At what strain along [100] under uniaxial stress does the minimum direct gap of Si3Ge3N8 (Imm2) come to 3.85 eV within 0.01 eV? I determined this with PBE0@PBE calculations in GPAW. The geometries come from an earlier relaxation with PBE. The available runs cover 0, +0.75, +1.5 and +2.25 % and nothing in between.

I start at 0 % and get 3.97 eV. My first run used a setting at one end of the available range, and the value came out too high. That left only the settings on one side. I ran +0.75 % next, and it gave 3.93 eV. The linear estimate from the last two points is +2.25 %. I take +2.25 % as the nearest available setting. It gives 3.85 eV. That is close enough, so no further runs were needed.